At which biaxial strain in the (001) plane does AlP (zinc blende) reach a mean nearest-neighbour distance of 2.3646 Å, within 0.0020 Å? We determine this by PET-MAD-S 1.6 calculations with UPET 0.3.1. Each run must use one of the settings -4.5, -3, -1.5 and 0 %. Other settings are not available.

We begin with 0 %, which yields 2.3713 Å. Known from physics: stretching a crystal usually moves its atoms apart. With the current value too high, the search moves to -3 % and obtains 2.3468 Å. The last two runs, joined by a straight line, point to roughly -0.8 %. At -1.5 %, the nearest setting available, the result is 2.3590 Å. The target of 2.3646 Å is enclosed by the results for -1.5 % and 0 %, two neighbouring settings, but the tolerance is met by neither. The nearer result belongs to -1.5 % and is 2.3590 Å. If one joins the two results by a straight line, it crosses the target at about -0.8 %.

All of the runs discussed so far are gathered below, in the order in which they were made.

| strain (%) | mean nearest-neighbour distance (Å) |
|---|---|
| 0 | 2.3713 |
| -3 | 2.3468 |
| -1.5 | 2.3590 |